The question was at which biaxial strain in the (0001) plane the density of MoSeS (R3m) reaches 6.313 g/cm³, within 0.010 g/cm³. We answered it with MACE-MPA-0+D3(BJ) calculations in MACE 0.3.16. Runs were only possible at -3, -2, -1 and 0 %.

The first run, at 0 %, gave 6.143 g/cm³.

Because stretching a crystal usually lowers its density and the last result was too low, the next setting followed directly: −1 %. Its run gave 6.231 g/cm³.

Drawing a straight line through the last two results put the target near −1.9 %. The closest setting we could use was −2 %. It gave 6.319 g/cm³.

With that, the target was met and the search was closed.

Below, the runs described so far are listed in the order they were carried out.

\begin{tabular}{lr}
\hline
strain (\%) & density (g/cm³) \\
\hline
0 & 6.143 \\
-1 & 6.231 \\
-2 & 6.319 \\
\hline
\end{tabular}